### Looking for a target band gap among crystals of space group R32 that contain oxygen

Which of these 11 crystals of space group R32 that contain oxygen reaches a band gap of 4.05 eV (within 0.20 eV)? We check one candidate after another with r2SCAN calculations in VASP 6.6.1. These calculations start from structures that had already been relaxed with PBE.

We already have the mean atomic mass for each candidate, so we list it here:

| candidate | mean atomic mass (u) |
|---|---|
| Sc2AlBiO6 | 42.19 |
| BaZrAl2O6 | 37.85 |
| SrLaSn2O6 | 55.99 |
| HfTi2PbO6 | 57.74 |
| PbGeO3 | 65.57 |
| LaTiAl2O6 | 33.67 |
| SrZrAl2O6 | 32.88 |
| CaSc2HfO6 | 40.45 |
| MgZrAl2O6 | 26.55 |
| SrZrFe2O6 | 38.65 |
| CaZrAl2O6 | 28.13 |

Earlier results for crystals of space group R32 that contain oxygen show that those with a higher mean atomic mass mostly have a smaller band gap. We use that to pick the next candidate.

We start with MgZrAl2O6, which gives 4.27 eV. To bring the value down, we choose a crystal with a higher mean atomic mass, namely CaZrAl2O6 (28.13 u). The result is 4.17 eV. This crystal meets the target of 4.05 eV within the tolerance, and the search ends.